### Finding the biaxial strain in the (0001) plane that gives CuW (R-3m) a wanted density

This entry determines, by PBEsol calculations in VASP, the biaxial strain in the (0001) plane at which CuW (R-3m) attains a density of 15.07 g/cm³ within 0.03 g/cm³. I can only run calculations at the following settings: -2.25, -1.5, -0.75 and 0 %.

A first calculation at 0 % yields 14.74 g/cm³. The value so far is too low. Since stretching a crystal usually lowers its density, I move to -0.75 %, which gives 14.91 g/cm³. A straight line through the last two runs reaches the target at about -1.46 %. The nearest setting available is -1.5 %, which gives 15.08 g/cm³. The result falls inside the tolerance, and I stop the search at this point.